Among 12 aluminium vacancies, which one reaches a defect formation energy of 5.10 eV, to within 0.40 eV? Candidates are calculated one by one with MACE-MPA-0 in MACE 0.3.16.

Earlier calculations provide the outward shift of the neighbours for all candidates, listed here.

\begin{tabular}{lrrr}
\hline
candidate & crystal structure & defect & mean outward shift of neighbours (Å) \\
\hline
Al5As2P3 & R3m & Al vacancy (site 3 of 5), cell of 29 atoms & -0.327 \\
Al6CoNi2Ru3 & P-3m1 & Al vacancy (next to 6 Al, 3 Co, 1 Ni and 4 Ru), cell of 35 atoms & -0.021 \\
AlGaInSb3 & P3m1 & Al vacancy, cell of 23 atoms & -0.511 \\
MgAlInO4 & Imma & Al vacancy, cell of 27 atoms & 0.329 \\
Al2B3N5 & R3m & Al vacancy (site 1 of 2), cell of 39 atoms & 0.024 \\
LuAlO3 & Cm & Al vacancy (4-fold site), cell of 29 atoms & 0.194 \\
Al3Ga2InN6 & P3m1 & Al vacancy (site 3 of 3), cell of 35 atoms & 0.433 \\
Al4C3 & C2/m & Al vacancy (site 2 of 2), +1.2\% biaxial strain in the (11-20) plane, cell of 27 atoms & 0.193 \\
Zr4Al2CO & P-3m1 & Al vacancy, cell of 31 atoms & -0.008 \\
NbAl10W & P312 & Al vacancy (site 4 of 5), cell of 35 atoms & -0.037 \\
LiYAlSi2 & Imm2 & Al vacancy, cell of 34 atoms & -0.065 \\
Al4GaInN6 & Cm & Al vacancy (site 4 of 4), cell of 35 atoms & 0.225 \\
\hline
\end{tabular}

The choice is guided by earlier results for aluminium vacancies. In these, crystals with a larger outward shift of the neighbours mostly also have a higher defect formation energy.

1. First candidate: the Al vacancy in Al4GaInN6, with a defect formation energy of 8.17 eV.
2. The result is above the target. I turn to a crystal with a smaller outward shift of the neighbours, the Al vacancy in Al2B3N5 (0.024 Å), which gives 5.10 eV.

So this is the crystal that fits the target of 5.10 eV. The search ends after two runs.